Finding a crystal with a set Young's modulus among crystals of space group R-3m

I have 11 crystals of space group R-3m to choose from, and I want one with a Young's modulus of 63.93 GPa within 6.00 GPa. I compute the Young's modulus for one candidate at a time, with MACE-MPA-0 in MACE 0.3.16.

Here are the known values of the volume per atom for the candidates, taken from earlier calculations.

<table>
<tr><th>candidate</th><th>volume per atom (Å³)</th></tr>
<tr><td>CoNi4Si10</td><td>13.339</td></tr>
<tr><td>AlInFe2Co4</td><td>12.511</td></tr>
<tr><td>Pd2Pt3</td><td>15.515</td></tr>
<tr><td>Fe3Bi3S8</td><td>22.061</td></tr>
<tr><td>InCo4Ni2Sb</td><td>12.844</td></tr>
<tr><td>Hf3Cr2N5</td><td>10.316</td></tr>
<tr><td>NbSn3S8</td><td>23.674</td></tr>
<tr><td>InFe2Co4Sb</td><td>13.258</td></tr>
<tr><td>CaZrSb2</td><td>28.269</td></tr>
<tr><td>Ge7Se5S2</td><td>21.971</td></tr>
<tr><td>MnCdS2</td><td>19.413</td></tr>
</table>

Among crystals of space group R-3m, earlier results show that a larger volume per atom mostly goes with a lower Young's modulus. I let this guide which candidate to try. I started with Hf3Cr2N5. Its Young's modulus comes out as 266.32 GPa. Since the result is too high, I moved to NbSn3S8, whose volume per atom is larger at 23.674 Å³. The result is 55.68 GPa. A straight line through the last two results puts the target at a volume per atom of about 23.151 Å³. Of the remaining candidates, Fe3Bi3S8 comes nearest (22.061 Å³), and it gives 64.36 GPa. This crystal meets the target of 63.93 GPa, and I stopped the search here.